## Searching crystals of four elements for a target elastic constant C12

This search covers 10 crystals of four elements. The goal is an elastic constant C12 of 95.43 GPa, within 2.00 GPa. Each candidate is calculated in turn with PET-OMAD-S in UPET.

The table below lists the mean nearest-neighbour distance of each candidate. These values come from earlier calculations.

| candidate | structure | mean nearest-neighbour distance (Å) |
|---|---|---|
| Ba2HfTiO6 | Fm-3m | 2.1689 |
| BaCaPd4P4 | I4/mmm | 2.5559 |
| Ga2InBiP2 | P3m1 | 2.4311 |
| Zn4TeSe2S | P3m1 | 2.4220 |
| Ti2MoCN2 | I4/mmm | 2.1064 |
| AlBAsN | R3m | 1.7887 |
| SrZnPdSi2 | I-4m2 | 2.6056 |
| Sr2MgWSe6 | I4/m | 2.6364 |
| LiCu2AgTe2 | P-3m1 | 2.6460 |
| Ga4SbAs2P | P-42m | 2.4390 |

Candidates are chosen with one trend in mind. In earlier results for crystals of four elements, those with a larger mean nearest-neighbour distance mostly show a lower elastic constant C12.

The first crystal tried is LiCu2AgTe2, with an elastic constant C12 of 42.00 GPa. The last result is too low. A smaller mean nearest-neighbour distance should help, so Zn4TeSe2S (2.4220 Å) is calculated. It gives 45.23 GPa. The value is too low. The next crystal, Ba2HfTiO6, has a smaller mean nearest-neighbour distance of 2.1689 Å. The result is 95.58 GPa. Ba2HfTiO6 meets the target with 95.58 GPa.